I searched 13 selenium-doped crystals for one with a substitution energy of 3.197 eV, allowing 0.200 eV either way. The substitution energy of each candidate came from a separate PBEsol calculation in the unnamed plane-wave code. From earlier calculations, the distance to the site's neighbours of each candidate is already known:

| candidate | crystal structure | defect | mean distance to neighbours (Å) |
|---|---|---|---|
| Ac2BrClO2 | P4mm | Se-doped, cell of 24 atoms | 3.612 |
| ZnS | R3m | Se-doped, cell of 30 atoms | 2.620 |
| Cu2ZnSnS4 | I-4 | Se-doped, cell of 32 atoms | 2.586 |
| La2CuO4 | I4/mmm | Se-doped, cell of 35 atoms | 2.729 |
| ZnCN2 | I-42d | Se-doped, cell of 32 atoms | 1.910 |
| CdHgS2 | Pna2_1 | Se-doped, cell of 32 atoms | 2.629 |
| MgTe | NiAs type | Se-doped, cell of 48 atoms | 2.830 |
| Nb4O5 | P4_2/nmc | Se-doped, cell of 36 atoms | 2.414 |
| MgSiO3 | Pnma | Se-doped, cell of 40 atoms | 2.280 |
| ZnSnAs2 | I-42d | Se-doped, cell of 32 atoms | 2.630 |
| GeO2 | P4_2/mnm | Se-doped, cell of 48 atoms | 1.995 |
| Sc2S3 | Fddd | Se-doped, cell of 40 atoms | 2.655 |
| Si3Ge3N8 | Cc | Se-doped, cell of 28 atoms | 2.263 |

The choice is guided by earlier results for selenium-doped crystals: in those, a larger distance to the site's neighbours mostly came with a lower substitution energy.

1. The search begins with Se-doped MgSiO3. Its substitution energy is 8.185 eV.
2. Too high, so the next choice is a crystal whose distance to the site's neighbours is larger. That is Se-doped MgTe, at 2.830 Å, and it comes out at -0.620 eV.
3. From a linear estimate based on the last two results, a distance to the site's neighbours of about 2.592 Å is needed. Among the remaining crystals Se-doped Cu2ZnSnS4, at 2.586 Å, is nearest to that. It gives 3.099 eV.

This crystal is the answer, since its result is within the tolerance of the target.